Search over strain along [0001] under uniaxial stress for a chosen volume per atom of ZrTiGe2 (R-3m)

At which strain along [0001] under uniaxial stress does the volume per atom of ZrTiGe2 (R-3m) come to 18.993 Å³, within 0.004 Å³? Calculations with PBE in VASP answer this. The data set covers -1.6, -0.8, 0, +0.8 and +1.6 % and no intermediate settings.

Starting at -1.6 % gives a value of 18.975 Å³. So far the result is too low, and stretching a crystal usually gives it more volume. This points to -0.8 % as the next setting. It gives 18.995 Å³. That result is close enough to 18.993 Å³, and the search stops after two runs. Interpolated between the runs, -0.880 % is roughly where exactly 18.993 Å³ would be reached.